## Searching gallium vacancies for a wanted defect formation energy

Using MACE 0.3.16 with MACE-MPA-0, I went through 9 gallium vacancies one at a time to find one with a defect formation energy of 6.846 eV, within 0.200 eV.

Earlier calculations give the outward shift of the neighbours of every candidate, listed below.

| candidate | crystal structure | defect | mean outward shift of neighbours (Å) |
|---|---|---|---|
| GaAlP2 | P3m1 | Ga vacancy, cell of 35 atoms | -0.113 |
| Ga4InN5 | R3m | Ga vacancy (site 4 of 4), cell of 29 atoms | 0.281 |
| Al3GaO6 | R-3 | Ga vacancy, cell of 39 atoms | 0.116 |
| AlGa2N3 | Cm | Ga vacancy (site 4 of 4), cell of 23 atoms | 0.174 |
| GaIn3As4 | P-43m | Ga vacancy, cell of 31 atoms | -0.177 |
| Ga3Sb2As | Imm2 | Ga vacancy (next to 1 As and 3 Sb), cell of 29 atoms | -0.293 |
| Ti4GaBiC2 | P-6m2 | Ga vacancy, cell of 31 atoms | 0.007 |
| AlGaIn2P4 | P-42m | Ga vacancy, cell of 31 atoms | -0.096 |
| AlGaS3 | C2/m | Ga vacancy, cell of 29 atoms | -0.017 |

The choice leans on earlier results for gallium vacancies, where a larger outward shift of the neighbours has mostly meant a higher defect formation energy.

1. Candidate 1 is the Ga vacancy in GaIn3As4, with a defect formation energy of 1.948 eV.
2. Too low. Going to a larger outward shift of the neighbours, I picked the Ga vacancy in AlGa2N3 (0.174 Å), which gives 6.949 eV.

This crystal fits the target of 6.846 eV. The search ends here.